## Which thickness of a film with (11-20) faces gives GeSiC2 (R3m) the mean nearest-neighbour distance we want?

For GeSiC2 (R3m), which thickness of a film with (11-20) faces gives a mean nearest-neighbour distance of 1.7101 Å, within 0.0020 Å? I find out by running PBEsol calculations in GPAW 26.7.0. For this exercise, runs are possible at 4.7, 6.3, 7.9 and 9.5 Å only.

I begin with 4.7 Å, which yields 1.6691 Å. Because the first setting was already the last one available in its direction, a value that is too low leaves me with one side to search. I pick 7.9 Å and obtain 1.7024 Å. The last step went the right way but not far enough, so I go further, to 9.5 Å. This gives 1.7108 Å. This meets the target of 1.7101 Å within the tolerance, and the search stops.

The following table gathers the runs described above, listed in the order I ran them.

| thickness (Å) | mean nearest-neighbour distance (Å) |
|---|---|
| 4.7 | 1.6691 |
| 7.9 | 1.7024 |
| 9.5 | 1.7108 |